# Finding the biaxial strain in the (001) plane that gives Zr2TiWSi4 (Pm) its target volume per atom

Task for Zr2TiWSi4 (Pm): tune the biaxial strain in the (001) plane until the volume per atom hits 16.19 Å³, within 0.02 Å³. All runs use r2SCAN in VASP 6.6.1. The only settings we can calculate are 0, +0.75, +1.5 and +2.25 %.

We begin with 0 %, which yields 15.92 Å³. We know that stretching a crystal usually gives it more volume. With the value too low, the next setting is +0.75 %, and it returns 16.05 Å³. From the last two runs a straight line gives roughly +1.56 %. We take +1.5 % as the nearest setting. Result: 16.19 Å³. That is within the tolerance. The search takes three runs in total.